# ScTlS2 (P6_3/mmc): electronic permittivity against biaxial strain in the (10-10) plane

The task is to find the biaxial strain in the (10-10) plane for which the electronic permittivity of ScTlS2 (P6_3/mmc) equals 8.52, allowing 0.01. Runs are done with PBE in VASP. The available settings are -1.2, 0, +1.2 and +2.4 %. No runs are possible between or beyond them.

Began at 0 % and got 8.65. That is above the target. With only one point the direction is unclear, so a second run at +1.2 %, giving 8.58. From a linear estimate the target lies at about +2.2 %. The run at +2.4 %, as near as is available, gives 8.52. This is close enough to 8.52, so the search ends here, after three runs.